We search 12 crystals that contain titanium for a maximum zone-centre phonon frequency without LO shift of 721 cm⁻¹, within 20 cm⁻¹, running PBEsol in the unnamed code for one candidate at a time. For each candidate, the bulk modulus from earlier calculations is listed here.

```json
[
  {"candidate": "TiNbPtRu (P4mm)", "bulk modulus (GPa)": 233.7},
  {"candidate": "TiAl2Pt (P3m1)", "bulk modulus (GPa)": 133.5},
  {"candidate": "TiMoC (I4_1md)", "bulk modulus (GPa)": 209.9},
  {"candidate": "HfTiWSi6 (P2)", "bulk modulus (GPa)": 175.0},
  {"candidate": "TiAl5Cu (P4/mmm)", "bulk modulus (GPa)": 106.7},
  {"candidate": "HfTi2WSi4 (Pmm2)", "bulk modulus (GPa)": 157.6},
  {"candidate": "Ti5C2N3 (P-6m2)", "bulk modulus (GPa)": 255.4},
  {"candidate": "TiCu4Ir (F-43m)", "bulk modulus (GPa)": 205.9},
  {"candidate": "Ti2VC3 (P-3m1)", "bulk modulus (GPa)": 287.9},
  {"candidate": "TiTaGe (I4/mmm)", "bulk modulus (GPa)": 158.5},
  {"candidate": "Ti2TaWN2 (P4mm)", "bulk modulus (GPa)": 238.7},
  {"candidate": "TiAlCu2 (P4mm)", "bulk modulus (GPa)": 139.5}
]
```

Earlier results for crystals that contain titanium show that those with a higher bulk modulus mostly have a higher maximum zone-centre phonon frequency without LO shift. We use this to guide the choice.

Candidate one: HfTiWSi6. Result: 415 cm⁻¹.

The result is below the target, which points to a crystal with a higher bulk modulus. For Ti2VC3, with a bulk modulus of 287.9 GPa, the value obtained is 702 cm⁻¹.

This is the crystal we were looking for, so the search ends here.